### Matching a target minimum direct gap within crystals of 5 elements

The task is to find, among 11 crystals of 5 elements, one with a minimum direct gap of 4.60 eV ± 0.05 eV. The candidates are calculated one after another with PBE0 in VASP. Structural relaxation preceded the calculations and was done with r2SCAN.

For all candidates the mean atomic mass is known in advance:

| candidate | mean atomic mass (u) |
|---|---|
| BaSrZrTiO6 (Pmmm) | 46 |
| BaSrHfTiO6 (Pmmm) | 55 |
| ScInSiGeO7 (P1) | 34 |
| Mg2BeCd2HgTe6 (Pm) | 104 |
| NaLaHfTiO6 (F-43m) | 48 |
| BaSrHfTiO6 (Cm) | 55 |
| Ta2NbTl3B2O12 (Amm2) | 64 |
| Sc3Al3Ga5BN12 (P31m) | 31 |
| Mg2BeCd2HgS6 (Pm) | 56 |
| LiLaHfTiO6 (F-43m) | 47 |
| KLaHfTiO6 (F-43m) | 50 |

For crystals of 5 elements, earlier results suggest that a higher mean atomic mass usually comes with a smaller minimum direct gap, so the choice follows that trend.

The first candidate is Ta2NbTl3B2O12. Its minimum direct gap comes out as 3.87 eV. Since the value falls short of the target, we turn to a crystal with a lower mean atomic mass, NaLaHfTiO6 (48 u). Its result is 4.69 eV. From a linear estimate, the target corresponds to a mean atomic mass of roughly 50 u. We therefore calculate KLaHfTiO6, whose mean atomic mass of 50 u is nearest to this, and obtain 4.64 eV. Since this value is within the tolerance of the target, the crystal is the one sought, found after three runs.